# A set shear modulus sought among crystals that contain tin

Calculations with MACE-MPA-0+D3(BJ) in MACE 0.3.16 were run on 13 crystals that contain tin, one at a time, to find one whose shear modulus reached 19 GPa within 3 GPa.

Values of formation energy from earlier calculations, one per candidate:

```
candidate,structure,formation energy (eV/atom)
Sn2SeS3,R-3m,-0.52
Mg2SnTe3,Immm,-0.64
ZnSn7O8,I4mm,-1.46
ZrHfSn2O8,Cmm2,-2.75
HfSn2S6,C2/m,-0.91
Li2SnTeO6,R3,-1.81
CsSnBr2Cl,P4/mmm,-1.57
GeSnSe2S2,Pm,-0.35
SiGeSn2O8,I-4,-2.06
MgSn7O8,I4mm,-1.61
Ba3HfSn2O9,P-3m1,-2.86
KLaHfSnO6,P4mm,-2.97
MgZn3Si2Sn2O12,R3,-2.17
```

The next candidate was chosen using earlier results for crystals that contain tin, in which a higher formation energy mostly came with a lower shear modulus.

Started with Li2SnTeO6, which gave 85 GPa. To bring the value down toward the target, a higher formation energy was tried: GeSnSe2S2, at −0.35 eV/atom, which gave 18 GPa. That matched the target of 19 GPa within the tolerance, and the search among crystals stopped here.